Using VASP with PBEsol, I looked for the strain along [001] under uniaxial stress at which the mean nearest-neighbour distance of Ge2Sb2Te5 (Cm) came to 2.8417 Å, allowing a deviation of 0.0010 Å. The calculations could only be run at -2.4, -1.2, 0, +1.2 and +2.4 %.

I started at 0 %, which gave 2.8486 Å. With the result too high, I used the fact that stretching a crystal usually moves its atoms apart to pick the side of the next step. -2.4 % gave 2.8398 Å. Since the target fell between the values at -2.4 % and 0 %, I tried -1.2 %, which lies in between. That gave 2.8448 Å. In the end there was no suitable setting. The target of 2.8417 Å fell between the results of -2.4 % and -1.2 %, adjacent settings whose values both lay outside the tolerance. The nearer one was -2.4 %, with 2.8398 Å, and a linear estimate placed the target near -1.9 %.